Which of 8 crystals of space group Cmmm that contain selenium has a net spin moment per atom of 0.072 μB, within 0.007 μB? I calculated the net spin moment per atom with PBE in VASP, one candidate at a time. The table below lists the density of states near the Fermi level of each candidate, taken from earlier calculations.

| candidate | DOS within 0.2 eV of the Fermi level (states/eV per atom) |
|---|---|
| VBiSe2O2 | 0.548 |
| TaCrSe4 | 0.417 |
| PtMoSe4 | 0.790 |
| NbVSe4 | 0.779 |
| VMoSe4 | 0.878 |
| VWSe4 | 0.856 |
| TaVSe4 | 0.693 |
| TaFeSe4 | 0.766 |

I relied on a trend seen in earlier results for crystals of space group Cmmm that contain selenium: where the density of states near the Fermi level is higher, the net spin moment per atom mostly falls.

1. My first calculation was for NbVSe4. The result is 0.252 μB.
2. Too high, so I looked for a higher density of states near the Fermi level and took VMoSe4 (0.878 states/eV per atom). The result is 0.071 μB.

This is the crystal sought, with a value that matches 0.072 μB within the tolerance.